**The thickness of a film with (10-10) faces required for a target band gap of ZnSe (wurtzite)**

The task is to find the thickness of a film with (10-10) faces at which ZnSe (wurtzite) has a band gap of 2.356 eV, within 0.030 eV, using r2SCAN in VASP. Calculations are available only at the following settings: 3.5, 6.9, 10.4 and 13.8 Å.

The search begins at 10.4 Å, with a result of 2.229 eV. A second run is needed to find the direction, since the value is too low. At 13.8 Å it gives 2.160 eV. The change moved away from the target. A run on the other side, at 6.9 Å, gives 2.372 eV. With this value inside the tolerance, the search is complete after three runs.